**The lattice parameter c of SnPb2S3 (P2_1/m) as a function of share of Pb replaced by Cd**

I looked for the share of Pb replaced by Cd at which SnPb2S3 (P2_1/m) has a lattice parameter c of 9.74 Å, allowing 0.03 Å either way, and used PBE in Quantum ESPRESSO for every run. The available settings are 0, 25, 75 and 100 %. No runs are possible between or beyond these values.

At 0 %, the first run gave 10.32 Å. My first run used a setting at one end of the available range, and its value was already too high. That left only the settings on one side, so I ran 75 % next, which gave 9.92 Å. The last step went the right way but not far enough, so I went on to 100 %. It gave 9.74 Å. Since this lies within the tolerance, no further runs were needed. The search took three runs in total.